The band gap we want: a search through crystals of space group Cm

Among 17 crystals of space group Cm, I look for one with a band gap of 0.369 eV, within 0.060 eV, calculating one candidate at a time with HSE06@PBE in GPAW 26.7.0. Before these calculations, PBE+D3(BJ) serves to relax the crystal structures.

Each candidate's mean atomic mass, already known beforehand, is in the table below.

| candidate | mean atomic mass (u) |
|---|---|
| ZnSnS2 | 62.05 |
| Bi3SbTe3Se3 | 136.84 |
| Al2In4Se3S3 | 70.53 |
| WMoS4 | 68.01 |
| Sn3SeS5 | 66.16 |
| W3MoSe4S4 | 90.97 |
| Cd3HgBr3Cl5 | 79.57 |
| Al6Se5S | 49.07 |
| Sn4SeS7 | 64.85 |
| GaIn5Se6 | 93.14 |
| Bi5SbTe9 | 154.34 |
| In4TeSe2S | 97.11 |
| AlGaIn4Se3S3 | 74.09 |
| W3MoSe2S6 | 83.15 |
| As2Se2S | 67.97 |
| InBi2SbTe3Se3 | 127.43 |
| Sn5Se7S3 | 82.84 |

The choice follows a trend from earlier results for crystals of space group Cm: a higher mean atomic mass mostly comes with a smaller band gap.

In4TeSe2S goes first, at 0.820 eV.

Too high, so I move to a higher mean atomic mass. InBi2SbTe3Se3 has 127.43 u and comes out at 0.408 eV.

It falls within the tolerance, so this crystal is the one, found after two runs.